# A crystal with a prescribed shear modulus from among crystals that contain arsenic

Which of 11 crystals that contain arsenic reaches a shear modulus of 36.6 GPa, within 2.0 GPa? To answer this, I computed the shear modulus of one candidate at a time with MACE-MPA-0 in MACE. The following table gives the previously calculated formation energy for each candidate.

```
candidate,structure,formation energy (eV/atom)
Hf3CoRu2As3,Amm2,-0.78
Ta3V3AsP5,Cm,-0.76
Ga4As3P,P-43m,-0.37
Sc2ZrAs2Se2,Pmmm,-1.23
HgSiAsN,P3m1,0.15
BaLi2MgAsPO8,P3,-2.49
SrZn2AsP,P3m1,-0.68
Al4As3P,Cm,-0.52
In4As3P,I-42m,-0.25
Al4AsP3,P-43m,-0.59
Al5InAsN5,P3m1,-0.92
```

Among crystals that contain arsenic, a higher formation energy has in earlier calculations mostly gone together with a lower shear modulus, and I relied on this to choose the next candidate. I started the search with HgSiAsN, whose shear modulus came out as 17.3 GPa. Since the result is below the target, the next candidate was In4As3P, with a lower formation energy of -0.25 eV/atom. This gave 23.0 GPa. A straight line through the last two results puts the target at a formation energy of about -1.20 eV/atom. Of the remaining candidates, Sc2ZrAs2Se2 comes closest, at -1.23 eV/atom, and it gave 46.2 GPa. Drawing a straight line through the two most recent points, I expect the target at a formation energy of roughly -0.82 eV/atom. I therefore calculated Hf3CoRu2As3, whose formation energy of -0.78 eV/atom is the closest left, and obtained 78.8 GPa. The result for Hf3CoRu2As3 moved away from the target, contrary to the rule of thumb, so the formation energy is evidently not all that matters. I continued the search nonetheless. With the result too high, I selected Ga4As3P, which has a higher formation energy of -0.37 eV/atom. It yielded 38.4 GPa. This agrees with 36.6 GPa within the tolerance, so no further candidates needed to be examined.